# Selecting a crystal from crystals of three elements by its effective electron mass

Among 8 crystals of three elements, we seek one whose effective electron mass equals 0.113 mₑ within 0.020 mₑ, evaluating the candidates one after another with PBEsol in PySCF 2.15.1. Before these calculations, the structures had been relaxed with LDA.

The table below gives the band gap of each candidate, taken from earlier calculations.

| candidate | structure | band gap (eV) |
|---|---|---|
| LuInN2 | P3m1 | 0.83 |
| Ba4I7Cl | Pm | 3.18 |
| YInN2 | P3m1 | 0.53 |
| ScInN2 | P3m1 | 1.53 |
| Ba4ICl7 | Pm | 4.22 |
| TiSiO4 | Cmmm | 0.99 |
| CsCaH3 | cubic perovskite | 3.04 |
| Ba4I5Cl3 | Pm | 3.59 |

Previous results for crystals of three elements suggest that their effective electron mass mostly rises with the band gap, being larger where the band gap is larger. This relation guided which candidates were tried.

We begin with ScInN2, which gives 0.204 mₑ.

Since the result lies above the target, we turn to a crystal with a smaller band gap, namely TiSiO4 (0.99 eV), which yields 0.800 mₑ.

Against the rule of thumb, the step to TiSiO4 moved the result away from the target. The band gap is therefore not all that matters, and we carry on. Since the result lies above the target, we turn to a crystal with a smaller band gap, namely YInN2 (0.53 eV), which yields 0.116 mₑ.

This is the crystal that was sought, and the search ends here.